# A screen of crystals of three elements for a chosen transverse speed of sound

We search 12 crystals of three elements for one with a transverse speed of sound of 1.25 km/s, within 0.08 km/s, computing candidates one by one with PET-MAD-S 1.6 in UPET 0.3.1. The candidates and their known mean atomic masses are as follows.

```
candidate	structure	mean atomic mass (u)
Zr4C3N	Pm-3m	52
HfTa4C5	C2/m	96
Ta2GeC	R-3m	112
Ga3Pd4Si	R3	83
AlGaBi2	P-4m2	129
Cd2Sb2O7	C2/m	53
Ta3V7C6	P-62m	61
TiWSi2	Pmm2	72
HfWN2	Ama2	98
Al2CuAu	P2_1/m	79
InAu2Pd	P4/mmm	154
Nb2WMo	Cmm2	116
```

For crystals of three elements, earlier results mostly pair a higher mean atomic mass with a lower transverse speed of sound. Candidates are picked with this in mind.

A first run on HfWN2 yields 3.85 km/s. The value lies above the target. Next is InAu2Pd, whose mean atomic mass of 154 u is higher, and it gives 1.21 km/s. The search is therefore over: this crystal meets 1.25 km/s.